## Finding the biaxial strain in the (0001) plane that gives Mg3Sb2 (P-3m1) a target density

For Mg3Sb2 (P-3m1) we ask which biaxial strain in the (0001) plane gives a density of 4.121 g/cm³ within 0.020 g/cm³. The answer comes from a series of r2SCAN calculations carried out in VASP. The available settings are -3, -1.5, 0, +1.5 and +3 %, and no others can be used for a run.

Our first calculation is at 0 %. It gives 4.016 g/cm³.
The current value is too low, and since stretching a crystal usually lowers its density, we choose −3 % for the next run. It yields 4.204 g/cm³.
Drawing a straight line through the last two points, we expect the target at about −1.7 %. At −1.5 %, the nearest setting we can use, the result is 4.108 g/cm³.
That is within the tolerance, and the search ends here.